# Finding the pressure that sets the lattice parameter c of GaAs (wurtzite)

Target: a lattice parameter c of 6.620 Å ± 0.003 Å for GaAs (wurtzite). Setting varied: pressure. Method: SevenNet-l3i5 in SevenNet. Runs are available only at 0, 0.5, 1 and 2 GPa.

The first run, at 0 GPa, gives 6.655 Å. The current value is too high, and pressure usually shortens the lattice parameters. This points to 0.5 GPa as the next setting. It gives 6.637 Å. A straight line through the last two runs reaches the target at about 0.97 GPa. The nearest available setting, 1 GPa, gives 6.620 Å. This meets the target of 6.620 Å within the allowed deviation. No further runs are needed.